At which pressure does the minimum optical phonon frequency of ZnHgS2 (R3m) reach 80.6 cm⁻¹, within 0.7 cm⁻¹? Calculations with Stillinger-Weber in LAMMPS 22 Jul 2025 answer this. Calculations are available only at the following settings: 0, 2, 4 and 6 GPa.

At 4 GPa, the first calculation gives 85.7 cm⁻¹. This is too high, and a single run does not show which way to go. So a second run is made at 0 GPa. It gives 74.7 cm⁻¹. Taking the last two runs and joining them with a straight line, we expect the target at roughly 2.1 GPa. The closest available setting, 2 GPa, gives 81.0 cm⁻¹. That is close enough to 80.6 cm⁻¹, and the search stops after three runs.